## Crystals of space group P3m1: selection by net spin moment per atom

To identify which of 10 crystals of space group P3m1 had a net spin moment per atom of 0.94 μB within 0.03 μB, the candidates were calculated individually with PBE in SIESTA. Before these calculations, the structures were relaxed with PBEsol. Values of the density of states near the Fermi level for each candidate were available from earlier calculations and are listed in the following table.

| candidate | DOS within 0.2 eV of the Fermi level (states/eV per atom) |
|---|---|
| Fe3Ni2Rh | 0.8 |
| CoNiCu | 1.0 |
| TaCo2Cu | 0.9 |
| VSi4C5 | 0.2 |
| AlCoCu | 0.8 |
| AlCoAg | 0.8 |
| Co2NiIr | 1.3 |
| Co2Ni2PdPt | 1.2 |
| Co5Ni4Ag | 1.0 |
| AlCoAu | 0.7 |

In earlier results for crystals of space group P3m1, crystals whose density of states near the Fermi level was higher mostly also had a larger net spin moment per atom. Candidates were chosen with this in mind. Starting with Co2NiIr, the calculation gave 1.06 μB. Being too high, the result led to the choice of Co2Ni2PdPt, a crystal with a lower density of states near the Fermi level of 1.2 states/eV per atom, which yielded 0.93 μB. This crystal satisfied the requirement of 0.94 μB, and the search closed after two runs.